A search among crystals of space group P4/mmm that contain fluorine for a given effective electron mass

Which of 9 crystals of space group P4/mmm that contain fluorine has an effective electron mass of 0.479 mₑ, within 0.020 mₑ? The effective electron mass is calculated for one candidate at a time, with PBEsol in GPAW. For each candidate, earlier calculations provide the minimum direct gap. These values are given in the table.

```
candidate  minimum direct gap (eV)
YH2F                         2.358
CsRbPb2F6                    2.612
CsGeI2F                      0.511
CsNaF2                       4.157
CsAgF2                       1.701
Ag4Cl3F                      1.885
LaH2F                        2.064
Cs2SnPbF6                    1.738
CsRbMg2F6                    7.040
```

We choose candidates using a trend in earlier results for crystals of space group P4/mmm that contain fluorine. In these, the effective electron mass is mostly larger when the minimum direct gap is larger.

The search begins with CsGeI2F. Its effective electron mass is 0.105 mₑ.

Too low. A crystal with a larger minimum direct gap is next. CsNaF2 has 4.157 eV and gives 0.516 mₑ.

The result is above the target. The next choice is CsRbPb2F6, with a smaller minimum direct gap of 2.612 eV. It gives 0.445 mₑ.

The search is complete, and it found nothing. Following the search rule, the wanted crystal should have a minimum direct gap from 2.612 eV to 4.157 eV. Not one of the untried candidates lies in this span. Over three runs, the closest value was 0.445 mₑ, for CsRbPb2F6.